We search for the pressure that brings the mean nearest-neighbour distance of MnPt3 (Cu3Au type) to 2.7044 Å, allowing 0.0020 Å, using LDA in GPAW 26.7.0. Only the settings 0, 3, 6 and 12 GPa can be computed, and the search is restricted to them.

We start at 12 GPa and obtain 2.6775 Å.

The current result is too low, and pressure usually brings the atoms closer together. The search accordingly continues with 3 GPa and obtains 2.7041 Å. That meets the target of 2.7044 Å within the tolerance. The search ends after two runs.